**Dependence of the volume per atom of Al5GaN6 (P31m) on biaxial strain in the (10-10) plane, with a search for a set value**

The aim is to find the biaxial strain in the (10-10) plane that brings the volume per atom of Al5GaN6 (P31m) to 11.149 Å³ within 0.020 Å³, using PET-OMat-S calculations performed in UPET 0.3.1. The available runs are restricted to the settings -1, 0, +1 and +2 %.

Starting at 0 %, the calculation returns 10.816 Å³. The last value was too low. Because stretching a crystal usually gives it more volume, the search continued at +1 %, where the value is 10.972 Å³.

A linear estimate from the last two runs places the target near +2.1 %. The closest setting available, +2 %, yields 11.137 Å³. The value is within the tolerance of the target, so the search stops here, after three runs in total.